### Screening crystals that contain lead for a target effective hole mass

Calculations with r2SCAN in VASP are run on one candidate at a time to find which of 9 crystals that contain lead has an effective hole mass of 1.90 mₑ, within 0.07 mₑ. Before the calculations, the structures were relaxed using PBEsol. For each candidate, the band gap from earlier calculations is as follows.

```
candidate      structure  band gap (eV)
TiSnPb2O6           Amm2            2.7
MgPbF4            P4/mmm            4.1
CdPbSe2           Pmn2_1            1.0
Si20Ge2SnPb           P1            0.3
Cs2SnPbBr3Cl3       Pmmm            1.2
PbTeO3            P2_1/m            2.6
Sc2SnPbO6            R32            1.3
SnPbB2O6             R-3            3.9
Zn3Pb2SeS4           R3m            0.6
```

For crystals that contain lead, earlier data link a larger band gap to a larger effective hole mass in most cases, and this steers the selection.

A first calculation, for Zn3Pb2SeS4, gives 0.42 mₑ.

That is too low. The next candidate has a larger band gap: PbTeO3 (2.6 eV), which gives 1.30 mₑ.

By a linear estimate, the target corresponds to a band gap of about 4.0 eV. Of the remaining candidates, MgPbF4 is closest at 4.1 eV. Its result is 1.91 mₑ.

Close enough to 1.90 mₑ, so this crystal is the one looked for.